For 15 crystals of four elements, the question is which one has an effective electron mass of 0.15 mₑ within 0.03 mₑ. Runs use PBEsol with VASP, one crystal at a time. Earlier calculations give the minimum direct gap of each candidate, listed below.

| candidate | minimum direct gap (eV) |
|---|---|
| Y2MgGeO6 (P4/mmm) | 2.90 |
| ZnBeSi2As4 (I-42m) | 0.61 |
| YScAlN3 (C2/m) | 0.39 |
| CaCdMo2O8 (I-4) | 2.73 |
| Cd3SnTeSe3 (P3m1) | 0.60 |
| CsKHCl (P4mm) | 3.19 |
| Sc3GaIn3N7 (R3m) | 0.87 |
| Tl2Au2SnS4 (Ibam) | 1.14 |
| HfSnPb2O6 (I4/m) | 2.39 |
| ZrSi3Ge2N8 (C2) | 1.85 |
| Al2CuAgO4 (P-6m2) | 2.03 |
| WSiSn2O8 (R3m) | 2.06 |
| CaHfAl2O6 (P4/mmm) | 2.86 |
| NaLiHgTe2 (P-4m2) | 0.33 |
| NbPb2BiO6 (Amm2) | 1.74 |

Within crystals of four elements, earlier data link a larger minimum direct gap with a larger effective electron mass in most cases. This guides the choice, and the rule is not applied beyond crystals of four elements.

1. CaCdMo2O8 comes first and gives 1.12 mₑ.
2. The next candidate, NaLiHgTe2, has a smaller minimum direct gap of 0.33 eV and gives 0.06 mₑ.
3. Drawing a straight line through the last two results gives a minimum direct gap near 0.53 eV. Cd3SnTeSe3, with 0.60 eV, is the closest left and gives 0.11 mₑ.
4. A linear estimate through the last two points gives a minimum direct gap of about 0.82 eV, so Sc3GaIn3N7, at 0.87 eV, is next. It yields 0.32 mₑ.
5. By linear estimate from the last two results, the target lies near a minimum direct gap of 0.65 eV. The closest remaining candidate, ZnBeSi2As4 at 0.61 eV, gives 0.16 mₑ.

The search stops here, since this crystal meets the target. Total: five runs.